Finding a crystal with a given Young's modulus among crystals that contain barium

We had 14 crystals that contain barium and wanted one with a Young's modulus of 241.63 GPa, give or take 8.00 GPa. Each candidate took its own SevenNet-l3i5 calculation in SevenNet 0.13.0, one after the other. Here is the formation energy for each candidate, as known from earlier calculations.

| candidate | structure | formation energy (eV/atom) |
|---|---|---|
| BaSrTa2O6 | P4/mmm | -2.87 |
| Ba3Zr2SnO9 | Cmmm | -2.90 |
| Ba3TiNb2O9 | P-3m1 | -2.88 |
| BaYAs | I4/mmm | -0.67 |
| BaAlGaO3F2 | P-62c | -2.90 |
| Ba2HfPbO6 | Fm-3m | -2.54 |
| Ba2CoNiTe4 | P4mm | -0.92 |
| Ba3PbS2O10 | Cm | -2.13 |
| Ba3HfSn2O9 | Cmmm | -2.60 |
| BaSrHfTiO6 | Pmmm | -3.23 |
| BaYO3 | Imma | -2.72 |
| Ba2HfPbO6 | I4/m | -2.55 |
| Ba2SrHf3O9 | P4/mmm | -3.38 |
| Ba2HfNbO6 | P4/mmm | -3.05 |

Earlier results for crystals that contain barium showed that those with a higher formation energy mostly had a lower Young's modulus. We used that to guide the choice.

1. We started with Ba2HfPbO6 (Fm-3m), which gave 185.52 GPa.
2. Since the result was below the target, we moved to a lower formation energy and took Ba2HfNbO6 (-3.05 eV/atom), which gave 208.62 GPa.
3. To bring the value up, the next pick had a lower formation energy. It was Ba2SrHf3O9, whose formation energy was -3.38 eV/atom, and the result was 241.99 GPa.

So this crystal was the one, and the search ended.